Which of 11 crystals of space group P3m1 that contain sulfur has a formation energy of -0.53 eV/atom, within 0.01 eV/atom? We calculate the formation energy one candidate at a time with PBE+D3 in VASP 6.6.1.

The candidates and their known mean atomic masses:

```
candidate,mean atomic mass (u)
In4TeSeS2,91.2
Cd3Sn3Se5S,93.4
In4Te2SeS,103.2
Cd3Hg3Se5S,113.8
Ga4Te2SeS,80.6
In4TeSe2S,97.1
Al4TeSeS2,47.3
Al4Te2SeS,59.3
Al4TeSe2S,53.2
Ga3InS4,56.5
Ga4TeSe2S,74.6
```

Earlier results for crystals of space group P3m1 that contain sulfur show that those with a higher mean atomic mass mostly have a higher formation energy. We use this to guide the choice.

1. The first candidate is Al4TeSeS2, and its formation energy comes out as -0.68 eV/atom.
2. The result falls short of the target. Next comes Ga4Te2SeS, whose mean atomic mass is higher at 80.6 u, and it yields -0.46 eV/atom.
3. A straight line through the last two results places the target at a mean atomic mass of about 70.0 u. Among the remaining candidates, Ga4TeSe2S comes nearest, with 74.6 u, and gives -0.53 eV/atom.

The search ends with Ga4TeSe2S, which gives -0.53 eV/atom and meets the target of -0.53 eV/atom.